**A search among crystals that contain gallium for a crystal with a given formation energy**

Among 12 crystals that contain gallium, we seek one whose formation energy equals -0.2653 eV/atom within 0.0200 eV/atom, evaluating the candidates one after another with PBEsol+D3(BJ) in SIESTA.

The volume per atom of each candidate is known from earlier calculations and is listed in the following table.

\begin{tabular}{lr}
\hline
candidate & volume per atom (Å³) \\
\hline
GaIn4Sb2As3 (Cm) & 29.02 \\
Ga2InN3 (Imm2) & 12.59 \\
Ga2InP3 (Imm2) & 21.56 \\
AlGa2InO6 (Cm) & 11.15 \\
Al4GaAs3N2 (I-4m2) & 17.03 \\
GaInTe2 (R3m) & 30.81 \\
Ga3AsPN (Imm2) & 17.46 \\
GaInS2 (R3m) & 22.50 \\
GaSe (P6\_3/mmc) & 23.80 \\
Ga2InAs3 (Imm2) & 24.21 \\
GaInAs2 (P3m1) & 25.18 \\
Ga2InSb3 (Imm2) & 29.99 \\
\hline
\end{tabular}

For crystals that contain gallium, earlier results indicate that the formation energy is mostly higher where the volume per atom is larger, and the search made use of this.

The first calculation, for Al4GaAs3N2, yields -0.4704 eV/atom.

The result is below the target, so Ga3AsPN, with a larger volume per atom of 17.46 Å³, is calculated next and gives -0.2733 eV/atom.

Its value matches the target of -0.2653 eV/atom within the tolerance, so this crystal is the one the search was looking for.